The target is a band gap of 1.37 eV for Si (diamond), within 0.02 eV. The setting to vary is the pressure. Each run uses SCC-DFTB in DFTB+ 25.1. We can run the calculation at 0, 1, 2 and 3 GPa, and at no other setting.

The first run is at 0 GPa. It gives 1.27 eV.

An extreme setting was tried first. The value there is too low. Only one direction is left open. Setting 2 GPa is run next. It yields 1.48 eV.

Draw a straight line through the last two points. It meets the target near 1.0 GPa. At 1 GPa, the closest setting, we get 1.38 eV.

This is within the tolerance. The search ends.